This search concerns AgMo (Cmmm): which shear strain between [010] and [100] brings its mean nearest-neighbour distance to 2.6115 Å, within 0.0010 Å? Each run is a calculation with PBEsol in VASP. The runs are restricted to the settings 0, +0.75, +1.5 and +2.25 %. Intermediate values cannot be computed.

A first run is made at 0 %. It gives 2.6313 Å.
The first value, obtained at the extreme setting, exceeds the target. Only one side is left open, and the next run, with +0.75 %, gives 2.6217 Å.
By a linear estimate from the last two runs, the target lies near +1.55 %. The closest available setting, +1.5 %, gives 2.6120 Å.
The target is 2.6115 Å, and this result falls within the tolerance. The search ends after three runs.